The maximum zone-centre phonon frequency without LO shift of Cs2TeCl6 (Fm-3m) as a function of the pressure

We seek the pressure at which Cs2TeCl6 (Fm-3m) attains a maximum zone-centre phonon frequency without LO shift of 284 cm⁻¹, within 2 cm⁻¹, using PBEsol calculations in VASP. Calculations are, however, available only at 0, 1, 2 and 3 GPa, so the answer must be drawn from these settings alone.

A first calculation at 0 GPa produces 279 cm⁻¹. At the extreme setting tried first, the value came out too low. This leaves only the settings on one side of it, and of these 1 GPa is the next to be tried, yielding 287 cm⁻¹. Between the neighbouring settings 0 GPa and 1 GPa the result passes through the target of 284 cm⁻¹, but neither setting brings it within the tolerance. The nearest result is that of 1 GPa, namely 287 cm⁻¹. Interpolating linearly, the target would be reached at approximately 0.6 GPa.